### Searching films that contain tin for a target surface energy

We look for a crystal with a surface energy of 0.655 J/m², give or take 0.030 J/m², among 10 films that contain tin. The surface energy is computed for one candidate after another, with WC in SIESTA. Earlier calculations give the mean nearest-neighbour distance of each candidate, listed below.

```
candidate         crystal structure    film  mean nearest-neighbour distance (Å)
SnPbSeS(11-20)                  R3m   8.4 Å                                 2.73
NiAuPdSn(11-20)                P3m1   4.0 Å                                 2.51
PtSn2(111)                 fluorite  11.2 Å                                 2.77
SnPbTeS(11-20)                  R3m   8.6 Å                                 2.78
SnSiO4(010)                    Cmmm   6.4 Å                                 1.86
ZnSnF6(10-10)                   R-3   7.6 Å                                 1.96
Sn2Sb2Se5(010)                   Cm   8.9 Å                                 2.78
SnS2(110)                     I-42d   7.8 Å                                 2.37
ZnSnTeC(11-20)                  R3m   7.6 Å                                 2.20
Ge4SnTe4S(11-20)                R3m   8.4 Å                                 2.73
```

Earlier results for films that contain tin show that those with a larger mean nearest-neighbour distance mostly have a lower surface energy, which helps choose where to look next. The search begins with ZnSnF6(10-10). Its surface energy is 0.766 J/m². The result is too high, so the next mean nearest-neighbour distance should be larger. ZnSnTeC(11-20) has 2.20 Å. It gives 0.668 J/m². This is the crystal we were looking for, so the search stops here.